The goal is the biaxial strain in the (0001) plane at which Al4C3 (R-3m) has a strain normal to the plane of 0.902 %, to within 0.080 %. Each run uses r2SCAN in VASP 6.6.1. Calculations can be done for -3, -1.5, +1.5 and +3 % and for no other setting.

Start at +3 %. This gives -0.802 %. The result is too low, and a crystal that is stretched in a plane usually gets thinner across it. So -1.5 % is the next setting. It yields 0.423 %.

The linear estimate from the last two runs is about -3.3 %. We take -3 %, the nearest available, and obtain 0.869 %. That is within the tolerance, so no further run is needed. Total: three runs.